The question here is at which pressure the density of Ta3AlCo8 (C2/m) reaches 11.75 g/cm³, within 0.02 g/cm³. Calculations with PET-OMat-S in UPET are used to answer it. Calculations are available only at the following settings: 0, 1.5, 3 and 4.5 GPa.

Starting at 0 GPa, the result is 11.70 g/cm³. The value so far is too low. Since pressure raises the density, the next setting to try is 1.5 GPa, which gives 11.78 g/cm³. No available setting reaches the target of 11.75 g/cm³ within the tolerance. The neighbouring settings 0 GPa and 1.5 GPa give results on either side of the target, but both fall outside it. The closest is 1.5 GPa, with 11.78 g/cm³. A straight line between the two results would reach the target at about 0.9 GPa.